The target is a volume per atom of 11.73 Å³ for La2MnFeO6 (R-3), with an accepted deviation of 0.01 Å³. The required strain along [0001] under uniaxial stress is found from a series of PBEsol calculations in VASP. Only the settings -1, 0, +1 and +2 % are available for runs.

The first run is made at -1 % and gives 11.57 Å³.
The value obtained so far is too low. Since stretching a crystal usually gives it more volume, the next run is made with 0 %, which gives 11.62 Å³.
The last two runs are joined by a straight line, which meets the target at roughly +2.2 %. A run at +2 %, the nearest available setting, yields 11.73 Å³.
With this result inside the tolerance, the search is complete after three runs.

A complete record of the runs is given in the following table, ordered as they were performed.

```
strain (%)  volume per atom (Å³)
-1                         11.57
0                          11.62
2                          11.73
```